# Search among crystals that contain lead for a crystal with a given mean nearest-neighbour distance

Using VASP with r2SCAN+SOC, I determine which of 15 crystals that contain lead has a mean nearest-neighbour distance of 1.973 Å, to within 0.040 Å, by calculating one candidate after another. The mean atomic mass is already known for each candidate:

```
candidate           structure  mean atomic mass (u)
HfPbO3       cubic perovskite                 86.74
PbTiO3                   P4mm                 60.61
Sn3PbSeS3              P4/mmm                 92.31
PbS                 rock salt                119.63
PbS               zinc blende                119.63
SiPbC2                  P-4m2                 64.83
GePb              zinc blende                139.91
PbTiO3       cubic perovskite                 60.61
PbS                 NiAs type                119.63
Sn3PbSe4                Pm-3m                109.90
MgPb4Te3Se2             I-4m2                139.38
PbSe                rock salt                143.09
Sn3PbS4                 Pm-3m                 86.45
Mg2Pb            antifluorite                 85.27
PbTe                CsCl type                167.40
```

Among crystals that contain lead, a higher mean atomic mass has mostly gone with a larger mean nearest-neighbour distance in earlier results. I let this guide my choice.

1. The first candidate is Sn3PbSeS3, which gives 2.945 Å.
2. With the result above the target, I go to a lower mean atomic mass and calculate PbTiO3 (P4mm) (60.61 u). It gives 1.992 Å.

With this crystal the target is met, and I end the search after two runs.